Which thickness of a film with (110) faces gives CdO (zinc blende) the wanted band gap

At what thickness of a film with (110) faces does the band gap of CdO (zinc blende) reach 0.650 eV, within 0.020 eV? Calculations with PBE in ABINIT 10.8.3 answer this. The choice of setting is limited to 5.5, 7.3, 9.1 and 10.9 Å.

Starting at 9.1 Å gives a value of 0.552 eV. The value is below the target. A second run at 7.3 Å is needed to find the direction. It gives 0.663 eV. That is within the allowed distance from 0.650 eV. The search is complete.